The target is a volume per atom of 10.89 Å³ ± 0.03 Å³ for HfTiCN (P4/mmm). The biaxial strain in the (001) plane is varied, and each setting is evaluated with r2SCAN in VASP. Of all conceivable settings, runs are possible only at -1, 0, +1 and +2 %.

Starting at 0 % gave 11.06 Å³. It is known that stretching a crystal usually gives it more volume. Because the current value is too high, -1 % was chosen next, and it yielded 10.88 Å³. With this result inside the tolerance, the search was concluded after two runs.